Search among crystals that contain phosphorus for a given band gap

Of 13 crystals that contain phosphorus, one is sought whose band gap comes to 0.430 eV, within 0.080 eV. Each candidate is calculated in turn with PBE in ABINIT.

The table gives the formation energy of the candidates, known from earlier calculations.

\begin{tabular}{lr}
\hline
candidate & formation energy (eV/atom) \\
\hline
Al6PN5 (P31m) & -1.157 \\
Al2AsP (P3m1) & -0.551 \\
AlGa3PN3 (P3m1) & -0.432 \\
Al4In4P3N5 (Pm) & -0.347 \\
InSbAsP (Pmm2) & 0.019 \\
Pb2SbPO6 (Fm-3m) & -1.216 \\
Ga3Sb2P (C222) & -0.200 \\
Al6SbAs2P3 (P3m1) & -0.461 \\
Al4Sb2AsP (R3m) & -0.305 \\
Ba2SbPO6 (Fm-3m) & -2.027 \\
Ga4AsP2N (R3m) & -0.218 \\
In4AsP2N (R3m) & -0.012 \\
Al5As2P3 (I-4m2) & -0.571 \\
\hline
\end{tabular}

Earlier results for crystals that contain phosphorus show that those with a higher formation energy mostly have a smaller band gap. This guides the choice among the candidates.

1. The search starts with Al4In4P3N5, which gives 0.000 eV.
2. The result is too low. A crystal with a lower formation energy follows, Al5As2P3 at -0.571 eV/atom, and gives 1.465 eV.
3. Drawing a straight line through the last two results gives a formation energy of about -0.413 eV/atom. AlGa3PN3, with -0.432 eV/atom, lies nearest and yields 0.000 eV.
4. A straight line through the last two results puts the target at a formation energy of about -0.473 eV/atom. Of the crystals left, Al6SbAs2P3 comes nearest (-0.461 eV/atom) and gives 0.423 eV.

The result lies within the tolerance, so this crystal is the one sought. The search took four runs.